### Finding the biaxial strain in the (110) plane that gives AlP (zinc blende) the wanted band gap

Here we search for the biaxial strain in the (110) plane at which the band gap of AlP (zinc blende) equals 1.615 eV to within 0.020 eV, using PBE in SIESTA. The workflow supports runs at -3, -2, -1 and 0 % and at no other settings.

We start at -1 %, which gives 1.487 eV. That is too low, and one run does not tell us which way to go, so we try a second run at 0 %. It gives 1.611 eV. With that, the result is within the tolerance and the search is done.